### Searching among sheets that contain hafnium for a prescribed ionisation energy

Among 11 sheets that contain hafnium, we seek one whose ionisation energy is 6.332 eV within 0.040 eV, calculating candidates one by one with PBEsol in GPAW. Structural relaxation had been carried out in advance with PBE+D3(BJ).

For each candidate the band gap has been computed before, and the results are set out here.

<table>
<tr><th>candidate</th><th>form</th><th>band gap (eV)</th></tr>
<tr><td>Hf2Se3S</td><td>single layer</td><td>0.389</td></tr>
<tr><td>HfS2</td><td>single layer</td><td>1.116</td></tr>
<tr><td>HfPtS4</td><td>3 layers</td><td>0.740</td></tr>
<tr><td>Hf3Se2S4</td><td>2 layers</td><td>0.662</td></tr>
<tr><td>ZrHf2Se6</td><td>3 layers</td><td>0.159</td></tr>
<tr><td>HfS3</td><td>2 layers</td><td>0.911</td></tr>
<tr><td>HfSnS4</td><td>single layer</td><td>0.249</td></tr>
<tr><td>ZrHfS4</td><td>2 layers</td><td>0.928</td></tr>
<tr><td>LiHf2CuSe5</td><td>single layer</td><td>0.311</td></tr>
<tr><td>Zr2HfSe6</td><td>2 layers</td><td>0.238</td></tr>
<tr><td>HfSeS</td><td>parallel, S over S</td><td>0.496</td></tr>
</table>

For sheets that contain hafnium, previous results indicate that the ionisation energy tends to be higher when the band gap is larger. This tendency informs which candidate is tried. The calculation for LiHf2CuSe5, the first candidate, yields 4.587 eV. The next candidate, HfS2, has a larger band gap, namely 1.116 eV, since the last result was too low. Its value is 6.330 eV. The target of 6.332 eV is matched to within the tolerance, and the search among the crystals stops here.